Our aim is to tune the biaxial strain in the (001) plane until the volume per atom of AlRu (CsCl type) equals 13.414 Å³ within 0.030 Å³, with every step computed using revTPSS in VASP. The calculations, however, can only be carried out at -2.4, -1.2, 0, +1.2 and +2.4 %, and at no other settings.

Starting at 0 %, we obtain 13.230 Å³. The result up to this point is too low. It is known that stretching a crystal usually gives it more volume, so the setting has to be shifted accordingly, and with +2.4 % the calculation gives 13.586 Å³.

From the last two points, a straight line hits the target at about +1.2 %. Running at +1.2 %, as close as the settings allow, yields 13.404 Å³. This meets the target of 13.414 Å³ within the tolerance, and so the search is finished.

The runs described above are gathered in the table that follows, arranged in the order in which they were performed.

```
strain (%)  volume per atom (Å³)
0                         13.230
2.4                       13.586
1.2                       13.404
```